The task is to find the biaxial strain in the (100) plane at which ZrHf3Se3S5 (Cm) has a band gap of 0.76 eV, to within 0.01 eV. Each run uses r2SCAN+D3(BJ) in VASP. Runs can only be done at -1, -0.5, 0, +0.5 and +1 %. Nothing in between is available.

A first run at -0.5 % gives a value of 0.82 eV. Too high so far, and one run alone gives no direction. At -1 %, the second run yields 0.75 eV. That is close enough to the target of 0.76 eV, so the search stops here after two runs.